The goal is an elastic constant C44 of 36.74 GPa, within 3.00 GPa. The candidates are 11 crystals of four elements. We calculate them one after the other with SevenNet-0+D3(BJ), using SevenNet.

Earlier calculations provide one more number per candidate, the mean nearest-neighbour distance. See the table.

```
candidate	structure	mean nearest-neighbour distance (Å)
Cs2CdTe2O6	R-3m	2.14
Sr2NiSeO6	I4/m	2.01
AlGa4As4P	R3m	2.42
LaZnPO	P4/nmm	2.43
LiTi2BiO6	P4/mmm	2.08
Y4Zr3HfO14	R-3m	2.14
Al4TeSeS2	R3m	2.43
HfPtSnSe6	P3m1	2.64
MgZnAl4O8	F-43m	1.93
ZrHfGe2O8	I-4m2	1.82
Ga2In2Se3S	P3m1	2.54
```

Earlier results for crystals of four elements show a pattern. Those with a larger mean nearest-neighbour distance mostly have a lower elastic constant C44. This guides our choice.

The search begins with HfPtSnSe6, which gives 6.58 GPa. The result is too low, so we go to a smaller mean nearest-neighbour distance. The next candidate is LaZnPO (mean nearest-neighbour distance 2.43 Å). We get 38.97 GPa. The search ends here, after two runs. This is the crystal we looked for.